Target: a minimum optical phonon frequency of 272 cm⁻¹ ± 1 cm⁻¹ for Ge (diamond), by adjusting the strain along [001] under uniaxial stress. Calculations: PBE, GPAW. Runs are restricted to -2, -1, +1 and +2 %, and no other settings can be requested.

The search begins at +2 %, with a result of 269 cm⁻¹. +1 % is tried next and gives 272 cm⁻¹. It was the only direction left, because the first run used an extreme setting and its value was too low. That is close enough to the target of 272 cm⁻¹, and no further runs are needed.